The search covers 13 crystals that contain nickel, looking for a longitudinal speed of sound of 5.18 km/s within 0.06 km/s. I calculated the longitudinal speed of sound for one candidate at a time, with PET-OMat-S in UPET.

Before starting, we already had the mean atomic mass for all candidates, given in the following table.

| candidate | mean atomic mass (u) |
|---|---|
| TiNiSi2 (P4/mmm) | 41 |
| Al8CoNi3 (Pm-3m) | 38 |
| CdNi3C (Pm-3m) | 60 |
| FeNiPdPt (P2/m) | 104 |
| FeNiPtW (P4mm) | 123 |
| Ni2Pd2SiGe (P4mm) | 72 |
| Al3Fe2Ni3 (Amm2) | 46 |
| Ni3RuSi8 (C2/m) | 42 |
| TiAlNi6 (Pmm2) | 53 |
| NiRu (P4/mmm) | 80 |
| InNi (CsCl type) | 87 |
| Al4CoNiCu2 (P4/mmm) | 44 |
| Ni2SiGe (Pmc2_1) | 55 |

Earlier results for crystals that contain nickel show that those with a higher mean atomic mass mostly have a lower longitudinal speed of sound. That gives a sensible way to choose which candidate to try.

Starting with Ni3RuSi8, the calculated longitudinal speed of sound is 6.50 km/s. That is too high, so the next candidate should have a higher mean atomic mass: InNi, with a mean atomic mass of 87 u. It gives 4.22 km/s. The last two results, joined by a straight line, reach the target at a mean atomic mass near 68 u. Ni2Pd2SiGe is the nearest remaining candidate, at 72 u, and comes out at 5.21 km/s. That is close enough to 5.18 km/s, so the search stops with this crystal.